## Search over biaxial strain in the (0001) plane for the minimum direct gap of Zn4S3O (P3m1)

Calculations with PBEsol in GPAW 26.7.0 determine the biaxial strain in the (0001) plane at which the minimum direct gap of Zn4S3O (P3m1) comes to 0.625 eV, within 0.020 eV. The available settings are limited to -2, -1, 0, +1 and +2 %.

A first calculation at 0 % yields 0.734 eV. With the result too high and only one run so far, a second is made at -2 %: 0.519 eV.

A straight line through the last two runs reaches the target at about -1.0 %. The nearest available setting, -1 %, gives 0.629 eV. The value is close enough to the target, so no further run is needed. The search took three runs.